Finding the biaxial strain in the (0001) plane that gives SrCaO2 (R-3m) a set in-plane stress

The question is which biaxial strain in the (0001) plane brings the in-plane stress of SrCaO2 (R-3m) to −1.889 GPa, within 0.400 GPa. Each run uses PET-OMat-S+D3(BJ) in UPET 0.3.1. Runs can be made at -2, -1, +1 and +2 % and at no other settings.

The first run, at +2 %, gives 3.814 GPa. The current value is too high. As more stretching needs more tensile stress, the search steps to +1 % and obtains 1.951 GPa. The last two runs, joined by a straight line, point to about −1.1 %. −1 % is the closest available and gives −2.033 GPa. That is close enough to −1.889 GPa, within tolerance, so no further run is made.